The task is to find the pressure at which Y2Hf2O7 (Fd-3m) has a mean nearest-neighbour distance of 2.07 Å, within 0.01 Å. Each trial is a PBEsol calculation in VASP. Only the settings 0, 4, 8 and 16 GPa can be computed. Intermediate values are not available.

The opening run is made at 0 GPa, and it returns 2.11 Å. It is known that pressure usually brings the atoms closer together. With the present result too high, that points us towards 4 GPa, and the calculation there gives 2.10 Å. From a linear estimate, about 16.0 GPa should hit the target. The closest available setting is 16 GPa, and its result is 2.07 Å. This is within the tolerance, so the search stops here.